The task is to find the biaxial strain in the (0001) plane that brings the band gap of Be3CS (P3m1) to 1.433 eV within 0.020 eV. To this end, calculations were performed with PBE+D2 in ABINIT. All calculations start from structures that had previously been relaxed with PBE+D3(BJ). Runs are possible at -3.6, -2.4, -1.2 and 0 % and at no other settings.

The initial run was made at 0 % and produced 1.490 eV.

The first run used the setting at one end of the range, and its value came out too high. That leaves only the settings on one side, so -1.2 % is tried next. It gives 1.427 eV.

The search is therefore complete, having required two runs in total.